The task: find one of 15 crystals with the Heusler structure that contain silver whose minimum optical phonon frequency is 177 cm⁻¹, within 3 cm⁻¹. We calculate candidates one by one with PET-OMat-S in UPET. Earlier work gives us the bulk modulus for all candidates. The table collects them.

| candidate | bulk modulus (GPa) |
|---|---|
| TaCo2Ag | 194 |
| CuAgPd2 | 132 |
| Al2NiAg | 128 |
| NbCo2Ag | 184 |
| TbGaAg2 | 75 |
| MgAlAg2 | 78 |
| Li2AlAg | 42 |
| AlCu2Ag | 118 |
| TiAl2Ag | 98 |
| In2NiAg | 80 |
| Ni2AgSn | 133 |
| Co2AgSn | 140 |
| LiAgPd2 | 96 |
| Cu2AgSn | 98 |
| AlCo2Ag | 150 |

Among crystals with the Heusler structure that contain silver, a higher bulk modulus mostly goes with a higher minimum optical phonon frequency, as earlier results show. This guides our next pick.

Ni2AgSn goes first. It gives 139 cm⁻¹.

The value falls short. We choose NbCo2Ag, whose bulk modulus of 184 GPa is higher. The calculation yields 178 cm⁻¹.

This is the crystal we are looking for, so the search ends.